Starting from 11 crystals that contain silver, candidates were calculated one by one with PBE in VASP to find one with a volume per atom of 10.578 Å³, within 0.800 Å³.

The table below gives the known mean atomic mass of each candidate.

```
candidate,structure,mean atomic mass (u)
LaCuAg,P-6m2,103
Ag2I3,R-3c,119
MgAg3C,Pm-3m,72
ZnAg2SnS4,I-42m,66
LiAgH2,Pmn2_1,29
ScAgO3,P6_3cm,40
AgMo6S8,R-3,63
KLi2AgF4,I-4,30
CsAgCl2,Cmcm,78
SrAgSi3,I4mm,56
NiAg5Sn2,Pmm2,104
```

In earlier results for crystals that contain silver, those with a higher mean atomic mass mostly also had a larger volume per atom, and this trend guided the search.

1. The search started from AgMo6S8, which gave 18.474 Å³.
2. The value exceeded the target, so the search moved to a lower mean atomic mass, taking KLi2AgF4 (30 u). It gave 14.181 Å³.
3. To bring the value down, a lower mean atomic mass was needed. LiAgH2, with a mean atomic mass of 29 u, came next and gave 10.645 Å³.

The search ended here, since this crystal was the one being looked for.